## Protocol: selecting one of the films that contain cobalt by its net spin moment per atom

Which of 9 films that contain cobalt has a net spin moment per atom of 0.5 μB, within 0.1 μB? I calculate the net spin moment per atom candidate by candidate with PBE in GPAW 26.7.0. The geometries had been relaxed with PBEsol before I ran these calculations. Known values of the density of states near the Fermi level, from earlier calculations, for each candidate:

```
candidate,crystal structure,film,DOS within 0.2 eV of the Fermi level (states/eV per atom)
MnBe2Co(110),Heusler,5.6 Å,0.673
CoIr(0001),–,"8 Å, Ir at the surface",1.098
Co2PtRh(001),–,"9 Å, Rh at the surface",1.170
Fe2Co3Si4(111),–,"9 Å, Fe at the surface",0.366
CoCuAg2(110),P4mm,3.8 Å,0.586
MnCoP(010),Pnma,3.4 Å,0.843
CoCu3(111),Cu3Au type,6.1 Å,1.041
Co3Ni2Si10(110),–,"10 Å, Ni at the surface",0.452
Co2PtSi(001),–,"9 Å, Si at the surface",1.102
```

I guide the choice by a trend seen in earlier results for films that contain cobalt: those with a higher density of states near the Fermi level mostly have a larger net spin moment per atom.

Run 1: Co3Ni2Si10(110), with a net spin moment per atom of 0.0 μB.

With the result below the target, I go to a higher density of states near the Fermi level and calculate MnCoP(010) (0.843 states/eV per atom). It gives 1.1 μB.

The linear estimate points to a density of states near the Fermi level of about 0.630 states/eV per atom. I take MnBe2Co(110), whose density of states near the Fermi level of 0.673 states/eV per atom is nearest among the remaining ones, and get 0.9 μB.

The value is above the target. I move to CoCuAg2(110), whose density of states near the Fermi level is lower (0.586 states/eV per atom), and obtain 0.4 μB.

With this crystal the target is met, and I end the search after four runs.